### The bulk modulus of crystals that contain magnesium and the choice of a crystal

We now seek, among 12 crystals that contain magnesium, a crystal with a bulk modulus of 47.4 GPa, allowing 3.0 GPa. The bulk modulus is obtained with MACE-MPA-0 in MACE 0.3.16 for one candidate after another.

Previous calculations provide the mean nearest-neighbour distance for all candidates. They are shown in the table that follows.

```
candidate   structure  mean nearest-neighbour distance (Å)
MgS          wurtzite                               2.4657
Mg3ZnCd2O6         P1                               2.0217
BaMgAsCl       P4/nmm                               2.6955
MgZn3Cd2O6       P31m                               2.0223
MgBi2O6        Pmn2_1                               2.1181
SrMgO2         P4/mmm                               2.4315
Y2Mg3As4        P-43m                               2.7506
MgPbO3            R3c                               2.0909
La2MgSiO6         R-3                               1.9717
LuMg        CsCl type                               3.2328
MgZn2HgSe4       Pmm2                               2.5391
Ca2MgSe3         Immm                               2.8578
```

For crystals that contain magnesium, previous results indicate that the mean nearest-neighbour distance and the bulk modulus tend to move in opposite directions, those with a larger mean nearest-neighbour distance mostly having a lower bulk modulus. We use this to pick candidates.

First we calculate SrMgO2, which gives 101.9 GPa. This is too high, so the next candidate should have a larger mean nearest-neighbour distance: Ca2MgSe3, with a mean nearest-neighbour distance of 2.8578 Å. It gives 51.2 GPa. To bring the value down, we move to a larger mean nearest-neighbour distance and take LuMg, at 3.2328 Å. The calculation gives 46.9 GPa. With this, the crystal that matches the target of 47.4 GPa has been found.